For CuAu3Sn4 (P2/m), we look for the strain along [001] under uniaxial stress at which the density equals 10.753 g/cm³ to within 0.004 g/cm³. Each run uses PET-MAD-S 1.6 in UPET. Runs are possible only at -3, -2, -1 and 0 %, so the answer is limited to these settings.

We start at 0 % and obtain 10.701 g/cm³. So far the result is too low. It is known that stretching a crystal usually lowers its density. This points to −2 % as the next setting, which yields 10.755 g/cm³. The result is close enough to 10.753 g/cm³, and no further runs are needed. Exactly 10.753 g/cm³ would occur at about −1.93 %, interpolated between the runs.